Target lattice thermal conductivity at 300 K for C (diamond): scan of strain along [001] under uniaxial stress

At which strain along [001] under uniaxial stress does the lattice thermal conductivity at 300 K of C (diamond) reach 2282.93 W/(m K) within 10.00 W/(m K)? Determined by calculations with PBEsol in VASP. Of all settings, only -0.8, 0, +0.8 and +1.6 % can be used for runs.

At 0 %: 2351.30 W/(m K).

Too high, direction unknown from one run. Second run at +0.8 % gives 2283.37 W/(m K). The search is complete after two runs, as this result lies within tolerance.